r2SCAN calculations in VASP 6.6.1 locate the pressure that gives MoB (Cmcm) a melting point of 2943.91 K, within 10.00 K. Melting points come from a machine-learned potential, with a correction to r2SCAN. We can run calculations only at 0, 2.5, 5 and 10 GPa.

At 0 GPa, the first run yields 2708.85 K.
The search opens at the extreme end of the range, and the result there is too low. That leaves settings on one side only. We run 2.5 GPa next and obtain 2823.60 K.
A linear estimate from the last two results points to roughly 5.1 GPa, so the next run goes to 5 GPa, the closest available setting, and returns 2866.99 K.
From the last two runs, a linear estimate gives about 9.4 GPa. The closest setting is 10 GPa, and it gives 2950.28 K.
The result lies within the tolerance, which ends the search after four runs.